We look for the biaxial strain in its plane that brings the film height of BiSbS3 (single layer) to 6.56 Å, to within 0.01 Å, with PBEsol calculations run in GPAW 26.7.0. Runs can be done only at 0, +0.8, +1.6 and +2.4 %.

The run at 0 % comes first and returns 6.64 Å. Since the first run, at an extreme setting, came out too high, the search can only move in one direction. +1.6 % is next and yields 6.51 Å.

A straight line through the last two runs reaches the target near +0.98 %. The nearest available setting is +0.8 %, which gives 6.58 Å. No setting reaches the target 6.56 Å within the tolerance. The target lies between the results for the neighbouring settings +0.8 % and +1.6 %, and the closer one is +0.8 % with 6.58 Å. Linear interpolation puts the target at about +1.03 %.